At which biaxial strain in the (0001) plane does the mean nearest-neighbour distance of B2SbN (P3m1) come to 1.7937 Å, within 0.0010 Å? We answer this with PBE calculations in Quantum ESPRESSO 7.5. The available settings are limited to -1, 0, +1 and +2 %.

At +1 %, the first run gives 1.8007 Å.

It is known that stretching a crystal usually moves its atoms apart. With the value too high, the next setting is 0 %, and it gives 1.7939 Å. This is within tolerance of the target, so the search ends.